Exercise: at which biaxial strain in the (10-10) plane does the density of Al4SbAs3 (R3m) reach 3.941 g/cm³, within 0.009 g/cm³? We answer this with PET-OMAD-S+D3(BJ) calculations in UPET 0.3.1. Consider only 0, +1.2, +2.4 and +3.6 %, since runs at any other setting are not possible here.

We begin at 0 % and obtain 3.993 g/cm³. With the value too high, the next setting is chosen on the side indicated by the fact that stretching a crystal usually lowers its density. This is +1.2 %, and the result is 3.935 g/cm³. The value 3.935 g/cm³ at +1.2 % satisfies the condition. The search ends after two runs. An interpolation between the calculated points places an exact 3.941 g/cm³ at roughly +1.08 %.